We want a crystal with a transverse speed of sound of 3.076 km/s, within 0.040 km/s, from a list of 9 crystals of space group Fm-3m that contain copper. Method: EAM, program: LAMMPS, one candidate per run.

For a start, here is the mean nearest-neighbour distance of each candidate from earlier calculations.

| candidate | mean nearest-neighbour distance (Å) |
|---|---|
| NiCu7 | 2.5530 |
| Cu6AuPd | 2.6336 |
| Ni7Cu | 2.4971 |
| Cu6AuPt | 2.5963 |
| Cu7Au | 2.6054 |
| CuAu7 | 2.8504 |
| Fe7Cu | 2.5654 |
| Cu7Pd | 2.5878 |
| CuPt7 | 2.7358 |

In earlier results for crystals of space group Fm-3m that contain copper, those with a larger mean nearest-neighbour distance mostly showed a lower transverse speed of sound. So we lean on the mean nearest-neighbour distance when choosing.

1. Starting with CuAu7: 1.333 km/s.
2. Too low, so we chose NiCu7, with a smaller mean nearest-neighbour distance of 2.5530 Å. It gives 2.469 km/s.
3. That falls short. Trying a smaller mean nearest-neighbour distance with Ni7Cu (2.4971 Å) gives 3.069 km/s.

This one fits 3.076 km/s within the tolerance, so the search ends here after three runs.